**A search of carbon-doped crystals that contain nitrogen for a given substitution energy**

Exercise: which of 10 carbon-doped crystals that contain nitrogen has a substitution energy of 1.0 eV, within 0.1 eV? The substitution energy is calculated one candidate at a time with PBEsol in VASP.

For each candidate, the change in volume per atom from earlier calculations is:

| candidate | crystal structure | defect | change in volume (%) |
|---|---|---|---|
| AlGa5N6 | R3 | C-doped, cell of 48 atoms | 0.50 |
| YSc2InN4 | I4/mmm | C-doped, cell of 32 atoms | 0.61 |
| YSc3AlN5 | Cm | C-doped, cell of 30 atoms | 0.72 |
| AlGaPN | Pm | C-doped, cell of 32 atoms | −0.27 |
| Cu2NF | P-4m2 | C-doped, cell of 32 atoms | −0.34 |
| Zr3TiN4 | P4/mmm | C-doped, cell of 32 atoms | 0.55 |
| ZrTiVN3 | P3m1 | C-doped, cell of 24 atoms | 0.54 |
| ZrTi4N5 | I4/m | C-doped, cell of 30 atoms | 0.43 |
| Al2PN | R-3m | C-doped, cell of 28 atoms | −0.05 |
| ZrHfTiN3 | Imm2 | C-doped, cell of 30 atoms | 0.52 |

Earlier results for carbon-doped crystals that contain nitrogen show that those with a larger change in volume per atom mostly have a higher substitution energy. This guides the choice of the next candidate.

For C-doped ZrHfTiN3, the first candidate, the calculation gives 1.8 eV. The result exceeds the target. We therefore choose C-doped ZrTi4N5, whose change in volume per atom is smaller (0.43 %), and obtain 1.8 eV. This result is too high. A crystal with a smaller change in volume per atom is tried next. That is C-doped Al2PN, with a change in volume per atom of −0.05 %. It gives 1.0 eV. The condition is satisfied, and the search is complete after three runs.